Search for a target mean nearest-neighbour distance among crystals of 5 elements

The aim is to find which of 13 crystals of 5 elements has a mean nearest-neighbour distance of 2.93 Å, within 0.02 Å. The mean nearest-neighbour distance is calculated with LDA in CP2K, one candidate at a time. Each candidate's mean atomic mass is known beforehand and appears in the following table.

```
candidate	structure	mean atomic mass (u)
AlGaIn3As3P2	Cm	73
GaAg2BSe3S	P1	71
Al4Ga2As4PN	C222	49
GaIn4BAs3P3	Cm	71
Al2Ga3InSb3N3	P31m	65
TiMoTeSe2S	Pm	77
Sn4Pb4TeSe3S4	I4/mmm	112
ZrTiSnPb3O9	Pm	68
Bi2Sb2Te2SeS3	Cm	109
Al6In2Te2Se3S3	P3m1	61
Y2Sc2AlInN6	P2/m	41
Al2In2SbAsP2	Pm	68
YScGaInN4	P2/m	47
```

The choice is guided by earlier results for crystals of 5 elements, in which a higher mean atomic mass was mostly accompanied by a larger mean nearest-neighbour distance.

The first candidate is GaAg2BSe3S, whose mean nearest-neighbour distance comes out as 2.16 Å. Since the result is below the target, a crystal with a higher mean atomic mass is chosen next. This is Bi2Sb2Te2SeS3, whose mean atomic mass is 109 u, and its result is 2.69 Å. The result lies below the target, so the search turns to Sn4Pb4TeSe3S4, whose mean atomic mass of 112 u is higher. Its calculated value is 2.93 Å. This crystal meets the target of 2.93 Å within the tolerance, and the search ends after three runs.